## Volume per atom of Si2GeSnC2 (Cm) as a function of strain along [010] under uniaxial stress

Calculations with PET-OMAD-S in UPET were used to find the strain along [010] under uniaxial stress that brings the volume per atom of Si2GeSnC2 (Cm) to 15.069 Å³ within 0.005 Å³. Within this data set, the setting takes the values 0, +0.5, +1 and +1.5 % only.

The search starts at 0 %, with a result of 14.998 Å³. The value obtained so far is too low, and stretching a crystal usually gives it more volume. The search therefore moved to +0.5 %, where the result is 15.037 Å³. Drawing a straight line through the last two points places the target at about +0.91 %. The run at +1 %, the nearest available setting, gives 15.072 Å³. This meets the target: +1 %, with 15.072 Å³, after three runs.

The runs described above are listed below in the order in which they were performed.

\begin{tabular}{lr}
\hline
strain (\%) & volume per atom (Å³) \\
\hline
0 & 14.998 \\
0.5 & 15.037 \\
1 & 15.072 \\
\hline
\end{tabular}